A density of 7.236 g/cm³, within 0.300 g/cm³, is the target for a search among 13 crystals of space group P-62m that contain phosphorus. The calculations use PBEsol in VASP 6.6.1, one candidate after another. The mean atomic mass of each candidate is already known:

| candidate | mean atomic mass (u) |
|---|---|
| Hf2P | 129.3 |
| HfRuP | 103.5 |
| W6P5N | 106.0 |
| CoNiP | 49.5 |
| Re3P2S3 | 89.6 |
| MnAgP | 64.6 |
| TiGaP | 49.5 |
| ScGaP | 48.6 |
| FeNiP | 48.5 |
| Ru2P | 77.7 |
| CrGaP | 50.9 |
| Rb2KTi3P3Br6 | 61.7 |
| Ti3P2S3 | 37.7 |

Among crystals of space group P-62m that contain phosphorus, a higher mean atomic mass has mostly gone with a higher density in earlier results, and the search uses this as a guide.

The first candidate is Re3P2S3, with a density of 10.135 g/cm³.

This is too high, so the next candidate has a lower mean atomic mass: MnAgP, at 64.6 u. It gives 7.157 g/cm³.

This is the crystal that was looked for, and the search stops here.